Finding the strain along [001] under uniaxial stress that gives Al3InAs4 (P-43m) a chosen minimum direct gap

The task is to find the strain along [001] under uniaxial stress at which the minimum direct gap of Al3InAs4 (P-43m) reaches 1.042 eV, within 0.005 eV. We answer this with PBE calculations in VASP. Runs are limited to 0, +0.75, +1.5 and +2.25 %, and no other setting can be chosen.

Our first setting is 0 %. The result is 1.148 eV. With the first result too high and the first setting already at the edge of the range, there is only one direction left to search. Running +1.5 % next gives 1.081 eV.

The linear estimate from the last two runs is about +2.37 %, so the next run is at +2.25 %, the nearest available setting. It gives 1.043 eV. Since this is close enough to 1.042 eV, within the tolerance, no further runs are needed. The search took three runs in total.

All runs described so far are summarized below, listed in the order they were performed.

| strain (%) | minimum direct gap (eV) |
|---|---|
| 0 | 1.148 |
| 1.5 | 1.081 |
| 2.25 | 1.043 |